### Which of the crystals that contain bromine has the wanted effective electron mass

Find which of 10 crystals that contain bromine has an effective electron mass within 0.01 mₑ of 0.38 mₑ. Each candidate is calculated in turn, using PBE in GPAW. For reference, earlier calculations provide the band gap of every candidate:

| candidate | structure | band gap (eV) |
|---|---|---|
| CsBa2Br5 | I4/mcm | 4.340 |
| CaCdAsBr | Pmm2 | 1.074 |
| K2Au2I3Br3 | Fmm2 | 0.546 |
| Li2CuBr2Cl | P3m1 | 1.826 |
| CsRb3Br2F2 | I4/mmm | 4.152 |
| Mn2BiBr | P-6m2 | 0.350 |
| Cs2LiSbIBr5 | Cm | 0.717 |
| Ag2SeBr6 | Fm-3m | 0.944 |
| Y2MgP2Br2 | R3m | 1.241 |
| Cs2ZnCdBr3Cl3 | P3m1 | 3.312 |

In earlier results for crystals that contain bromine, the band gap and effective electron mass mostly rise together, a larger band gap going with a larger effective electron mass. This shapes the choice.

We begin with CsRb3Br2F2, which gives 0.44 mₑ.

The value is too high. Moving to a smaller band gap, Cs2ZnCdBr3Cl3 (3.312 eV) gives 0.38 mₑ.

The result agrees with the target of 0.38 mₑ within the tolerance, so this is the crystal sought.